Among 14 crystals of two elements, we seek one whose minimum direct gap is 6.58 eV, to within 0.20 eV. Each candidate is calculated in turn with G0W0@PBEsol, using VASP 6.6.1. The structures on which these results rest had been relaxed with LDA beforehand.

For all candidates, the mean atomic mass is known in advance. The values are as follows.

```
candidate    structure  mean atomic mass (u)
AlAs          wurtzite                  51.0
GeO2             Fd-3m                  34.9
HfO2          I4_1/amd                  70.2
GaP           wurtzite                  50.3
GaP        zinc blende                  50.3
GeO2            P3_221                  34.9
SiO2            P3_121                  20.0
CdSe       zinc blende                  95.7
ZrO2          I4_1/amd                  41.1
SiGe              R-3m                  50.4
NiAs2             C2/c                  69.5
RuSi       zinc blende                  64.6
SiC             P6_3mc                  20.0
Cu2O             Pn-3m                  47.7
```

For crystals of two elements, earlier results indicate that the minimum direct gap is mostly smaller where the mean atomic mass is higher. The choice of candidate is guided accordingly. For SiGe, the first candidate, the minimum direct gap is found to be 1.57 eV. Since the value is too low, the next candidate should have a lower mean atomic mass. We choose SiO2 (20.0 u), which gives 9.34 eV. The result exceeds the target. We therefore turn to GeO2 (Fd-3m), whose mean atomic mass is higher at 34.9 u, and obtain 6.48 eV. The result matches the target of 6.58 eV within the tolerance, so this is the crystal we were looking for.